### Surface energy of LaB6 (Pm-3m) as a function of thickness of a film with (110) faces

The surface energy of LaB6 (Pm-3m) depends on the thickness of a film with (110) faces. The setting at which it reaches 2.802 J/m², within 0.005 J/m², is located here by calculations with PET-MAD-S 1.6 in UPET 0.3.1. It should be understood that results can be obtained solely at 5.9, 8.8, 11.8 and 14.7 Å.

The initial run is made at 14.7 Å. It gives 2.715 J/m². The first run used a setting at one end of the available range, and its result was too low. Only settings on one side therefore remain, and the next run uses 8.8 Å, which gives 2.752 J/m². The previous step was in the correct direction but insufficient. Continuing to 5.9 Å gives 2.805 J/m². The result is thus close enough to the target, and the search is complete after three runs.